Among 10 crystals of space group P6_3/mmc, we look for one with a band gap of 0.50 eV, within 0.07 eV. The band gap is calculated with AM05 using VASP 6.6.1, for one candidate after another.

For each candidate we already know the mean atomic mass, as the following table shows.

| candidate | mean atomic mass (u) |
|---|---|
| Ti2GeC | 45 |
| Si | 28 |
| Li3Sb | 36 |
| InCuO2 | 53 |
| SnO2 | 50 |
| TlCuO2 | 75 |
| Ti3Ga | 53 |
| AlN | 20 |
| LiGePb | 96 |
| Nb2AsC | 68 |

Among crystals of space group P6_3/mmc, earlier results show a general pattern: where the mean atomic mass is higher, the band gap is mostly smaller. This helps guide the search. Our first choice is Ti3Ga, and its band gap turns out to be 0.00 eV. As the value falls short of the target, a crystal with a lower mean atomic mass is chosen next. This is Ti2GeC, at 45 u, and the result is 0.00 eV. Below the target: a lower mean atomic mass is needed, and Li3Sb, at 36 u, gives 0.43 eV. This crystal therefore meets the target, and the search stops after three runs.